## Tuning the minimum direct gap of Zn2GeSnN4 (Pc) through the pressure

The aim here is to find the pressure at which Zn2GeSnN4 (Pc) has a minimum direct gap of 0.87 eV, to within 0.01 eV, using PBE in VASP. The choice is restricted to the settings 0, 2.5, 5 and 7.5 GPa, since runs are possible at these values only.

Our first run is at 0 GPa and gives 0.78 eV. With the first run already at an end of the range and its value too low, there was just one direction left to go. Moving that way to 5 GPa gave 0.91 eV. From a linear estimate based on the last two runs, the target lies at about 3.5 GPa. Running at 2.5 GPa, the nearest available setting, yields 0.85 eV. Settings 2.5 GPa and 5 GPa are neighbours, and the target of 0.87 eV lies between their results. Both are outside the tolerance, so the search ends here without success. Of the two, 2.5 GPa is closer, at 0.85 eV. Joining the two results with a straight line suggests the target would be reached at about 3.3 GPa.